**Finding a crystal with a set maximum zone-centre phonon frequency without LO shift among crystals of space group R3m**

We search 12 crystals of space group R3m for a maximum zone-centre phonon frequency without LO shift of 284.1 cm⁻¹ within 20.0 cm⁻¹, calculating each candidate separately with PET-OMat-S in UPET 0.3.1. Each candidate already has a volume per atom from earlier calculations. The table collects these values.

```
candidate     volume per atom (Å³)
VGe2B                         14.2
Zn5Te4S                       27.6
Li3GaIn                       17.2
NaBiSeS                       26.0
HfTiC                         14.8
GaIn7Sb7As                    34.9
SnPbSeS                       27.5
Mg5Se4S                       26.2
GaIn3N4                       15.0
InBAsP                        19.9
Ni2PtRu2Si10                  14.7
Y2Ni2SiTe                     20.1
```

Among crystals of space group R3m, a larger volume per atom mostly goes with a lower maximum zone-centre phonon frequency without LO shift, according to earlier results. The search uses this to pick candidates.

1. Mg5Se4S comes first and gives a maximum zone-centre phonon frequency without LO shift of 363.4 cm⁻¹.
2. To bring the value down, the next candidate is Zn5Te4S, with a larger volume per atom of 27.6 Å³. It gives 287.7 cm⁻¹.

This is the crystal the search looks for, so the search stops.